**Choice of biaxial strain in the (110) plane for a target minimum direct gap in SiO2 (rutile)**

For SiO2 (rutile), the minimum direct gap is to be brought to 4.831 eV, within 0.070 eV, by choice of biaxial strain in the (110) plane. Each run is a calculation with PBEsol in VASP 6.6.1. Admissible settings: 0, +1.5, +3 and +4.5 %. No intermediate values can be computed.

Starting at 0 % gives 5.318 eV. The first run used a setting at one end of the range, and its value was too high. Only settings on one side remain, so the next run uses +3 %. It gives 4.365 eV. The linear estimate from the last two runs is about +1.5 %. The next run is at the nearest setting, +1.5 %, and gives 4.846 eV. This meets the target 4.831 eV within the tolerance. The search ends, having taken three runs.